For AlCu (CsCl type), which pressure gives a lattice parameter a of 2.9445 Å? Within 0.0030 Å is close enough. Calculations with optB86b-vdW in VASP will tell. Calculations can be run at 0, 2, 4, 6 and 8 GPa, and at no other setting.

We start at 0 GPa. The result is 2.9761 Å. So far the value is too high. Since pressure usually shortens the lattice parameters, the search moves to 4 GPa. The result is 2.9456 Å. The result falls within the tolerance. No further runs are needed.